We now use VASP and PBEsol to find out at what pressure the lattice parameter c of Al3Ga3As2N4 (Amm2) comes to 25.5423 Å, allowing a tolerance of 0.1000 Å. Only the following settings are available for the runs: 0, 5, 10 and 20 GPa.

At 0 GPa, the first run comes out at 27.4828 Å.
With the value currently too high, we can use the fact that pressure usually shortens the lattice parameters. This points us to 5 GPa, which gives 26.7694 Å.
Using a linear estimate based on the last two runs, the target should lie at about 13.6 GPa. We try 10 GPa, the nearest available setting, which gives 26.2492 Å.
If we draw a straight line through the last two results, it meets the target at roughly 16.8 GPa. We therefore run at 20 GPa, the closest available setting, and get 25.5183 Å.
That is close enough to the target of 25.5423 Å, and we can stop.